Searching among crystals of space group P-3m1 for a given formation energy

Which of 9 crystals of space group P-3m1 reaches a formation energy of −0.859 eV/atom, within 0.030 eV/atom, is settled by calculation. With PBE+D4 in CP2K 2026.2, the candidates are treated one at a time. The table below lists the volume per atom of each candidate, as known from earlier calculations.

| candidate | volume per atom (Å³) |
|---|---|
| Ba6Bi2PN | 38.62 |
| Bi3Te2O | 28.16 |
| Li2MgAg3 | 16.44 |
| Bi3Te2Se | 32.45 |
| Cd4CuAg7 | 18.72 |
| LiMg2Ag3 | 17.43 |
| Cs3Sb2Cl9 | 33.89 |
| Bi3Te2S | 31.50 |
| In2SeS | 27.92 |

Earlier results for crystals of space group P-3m1 show that those with a larger volume per atom mostly have a lower formation energy. This guides the choice of the next candidate. The first candidate is LiMg2Ag3, whose formation energy comes out as −0.164 eV/atom. Since the value is too high, the next candidate is Bi3Te2O, with a larger volume per atom of 28.16 Å³. Its result is −0.330 eV/atom. This is too high, so the next candidate should have a larger volume per atom: Ba6Bi2PN, with a volume per atom of 38.62 Å³. It gives −0.840 eV/atom. This crystal satisfies the search, which ends here after three runs.